### Target density of Ti3NbO8 (Pmm2) and the biaxial strain in the (100) plane that yields it

The aim is to find the biaxial strain in the (100) plane that brings the density of Ti3NbO8 (Pmm2) to 2.74 g/cm³, within 0.01 g/cm³. We answer this with MACE-MPA-0 in MACE. The available settings are limited to 0, +1.5, +3 and +4.5 %.

The first run, at +4.5 %, gives 2.64 g/cm³. So far the result is too low. From physics, stretching a crystal usually lowers its density. This points to +3 %, and the run gives 2.69 g/cm³. A linear estimate from the last two runs places the target near +1.5 %. We run the closest available setting, +1.5 %, and obtain 2.74 g/cm³. The search therefore ends after three runs, since the result falls within the tolerance.